## A target minimum direct gap among crystals that contain aluminium

The search here runs through 12 crystals that contain aluminium, looking for a minimum direct gap of 2.87 eV within 0.10 eV. Each candidate is calculated in turn with PBE, using GPAW 26.7.0. As a starting point, here is the volume per atom of each candidate from earlier calculations.

| candidate | structure | volume per atom (Å³) |
|---|---|---|
| YAl3N4 | Cm | 12.5 |
| YAl3B2N6 | P3m1 | 10.2 |
| AlGaSbAs | P3m1 | 26.7 |
| AlGa3AsP3 | Cm | 21.8 |
| AlI3O9 | P6_3 | 14.8 |
| SrLaAlO4 | I4mm | 13.0 |
| AlBSbAs | P3m1 | 21.1 |
| Al2InAs3 | Imm2 | 25.3 |
| Al2S3 | C2/m | 19.2 |
| AlIn3P4 | Pmm2 | 24.8 |
| AlGaIn2S6 | P-6m2 | 21.5 |
| Li2AlGaTe4 | I-4 | 30.7 |

Among crystals that contain aluminium, a larger volume per atom has mostly gone together with a smaller minimum direct gap in earlier results, and that pattern guides the search.

Starting with AlGa3AsP3, the calculation gives 1.33 eV. Since the value is below the target, YAl3N4 follows, its volume per atom of 12.5 Å³ being smaller. It returns 2.93 eV. That matches the target of 2.87 eV, so this crystal is the one sought.